Target: a mean nearest-neighbour distance of 2.4413 Å for FeCo (Cmmm), within 0.0020 Å. To get there, the biaxial strain in the (001) plane is changed and each run is calculated in VASP with PBE. The available settings are -3, -2, -1 and 0 %, and no others can be run.

First run at 0 %: 2.4479 Å. Current value too high. As stretching a crystal usually moves its atoms apart, −1 % is the setting to try now. It gives 2.4418 Å. Target reached, and the search ends after two runs.